Searching sheets that contain selenium for a given maximum atomic spin moment

We look among 13 sheets that contain selenium for one whose maximum atomic spin moment is 1.583 μB, to within 0.060 μB. Each candidate is calculated separately with PBE+D3(BJ) in GPAW. From earlier calculations, the density of states near the Fermi level of each candidate is already known:

```
candidate                 form  DOS within 0.2 eV of the Fermi level (states/eV per atom)
ZrHfVSe6          single layer                                                       0.65
NiPSeS2               2 layers                                                       0.37
VSbSe4                2 layers                                                       0.49
VMo2Se2S4             2 layers                                                       0.40
ZrVSe2S2              2 layers                                                       0.48
VPtSe3S               2 layers                                                       0.38
Hf2VSe6           single layer                                                       0.50
Fe2TeSe               2 layers                                                       0.66
VSe2                  3 layers                                                       0.65
Cr2SeS2    parallel, S over Cr                                                       0.69
Mn4TeSe3              2 layers                                                       0.55
VAlTe2Se2         single layer                                                       0.47
VSn2Se4S2         single layer                                                       0.51
```

Among sheets that contain selenium, a higher density of states near the Fermi level has mostly gone with a larger maximum atomic spin moment in earlier results, so the search uses that.

Starting with Cr2SeS2, we get a maximum atomic spin moment of 2.160 μB.

Too high, so we go to a lower density of states near the Fermi level: Mn4TeSe3 (0.55 states/eV per atom), which gives 1.556 μB.

That matches the target of 1.583 μB, so this crystal is the one, found after two runs.